The task is to find the biaxial strain in the (100) plane that brings the density of AlInBiAs (Pmm2) to 6.15 g/cm³, within 0.01 g/cm³. Each run is a calculation with PBEsol in VASP. Runs are possible only at the settings -3, -2, -1 and 0 %.

Step 1: run at 0 %. The value is 5.93 g/cm³. Physics helps here: stretching a crystal usually lowers its density. The current value is too low. So we move to -1 %. Its result is 6.01 g/cm³. We draw a straight line through the last two results. It meets the target near -2.8 %. We run at -3 %, the closest setting, and get 6.15 g/cm³. This lies within the tolerance, so we are done.

All runs from this exercise are collected in the following table. The order is the order of calculation.

| strain (%) | density (g/cm³) |
|---|---|
| 0 | 5.93 |
| -1 | 6.01 |
| -3 | 6.15 |